The aim of this numerical experiment is to find the share of As replaced by Sb at which the volume per atom of Ga4As3P (P-43m) reaches 25.60 Å³, within 0.30 Å³, using PBEsol calculations in Quantum ESPRESSO 7.5. Runs are available at 0, 33.3, 66.7 and 100 % and at no other setting.

At 0 %, the starting point of the search, the result is 22.00 Å³. The extreme setting used in the first run produced a value that was too low, which leaves only one side of the range open. The run with 33.3 % follows and gives 23.34 Å³.

A straight line through the last two runs reaches the target at about 89 %. The nearest available setting is 100 %, and there the calculation gives 26.13 Å³. With the target between the outcomes at 33.3 % and 100 %, the search moves to 66.7 %, a setting between the two, where the result is 24.71 Å³. Since 66.7 % and 100 % are adjacent settings whose results bracket the target of 25.60 Å³, and neither result falls within the tolerance, the search closes without success. The best available choice is 100 %, at 26.13 Å³, and the straight line joining the two results meets the target at about 88 %.